Setting the band gap of BN (P6_3/mmc) by shear strain between [11-20] and [1-100]

The aim is to find the shear strain between [11-20] and [1-100] at which BN (P6_3/mmc) has a band gap of 3.817 eV to within 0.010 eV, using LDA in GPAW. Before the calculations, the structures were relaxed using r2SCAN+rVV10. Only 0, +2.25, +4.5 and +6.75 % can be used as settings for the runs.

A first calculation at 0 % yields 3.991 eV. Starting from an extreme setting gave a value above the target. That leaves only the settings on one side, and +2.25 % comes next, at 3.916 eV. The last two points, joined by a straight line, meet the target at about +5.2 %. We used +4.5 %, the nearest setting, which gives 3.821 eV. That is within the tolerance of the target, so the search stops here.